### A search among films with (110) faces that contain selenium for a given electron affinity

The target is an electron affinity of 1.8 eV, within 0.1 eV. There are 10 films with (110) faces that contain selenium to choose from. Each is calculated in turn with PBEsol in GPAW with local orbitals. The band gap of every candidate is known from earlier calculations. We list them below.

```
candidate      crystal structure                     film  band gap (eV)
Cd2SeS(110)               P4/mmm                    5.5 Å          0.697
Hg2SeS(110)                    –    9 Å, S at the surface          0.616
HgSe(110)                      –   9 Å, Se at the surface          0.600
GaCuSe2(110)               I-42d                    5.9 Å          0.670
BeSe(110)            zinc blende                    9.1 Å          4.187
GeSe2(110)                  Pa-3                    4.8 Å          0.841
Hg2TeSe(110)                   –   9 Å, Te at the surface          0.501
Zn5Se2S3(110)                  –  10 Å, Se at the surface          2.154
MgSe(110)            zinc blende                    4.2 Å          3.278
Cd5Se2S3(110)                  –  10 Å, Se at the surface          1.402
```

Earlier results for films with (110) faces that contain selenium show a trend. Those with a larger band gap mostly have a smaller electron affinity. We use this to guide the choice. The first candidate is Cd5Se2S3(110). Its electron affinity comes out at 4.3 eV. Too high. A crystal with a larger band gap is next. BeSe(110) has 4.187 eV and gives 1.8 eV. This crystal is the one we looked for. The search ends here.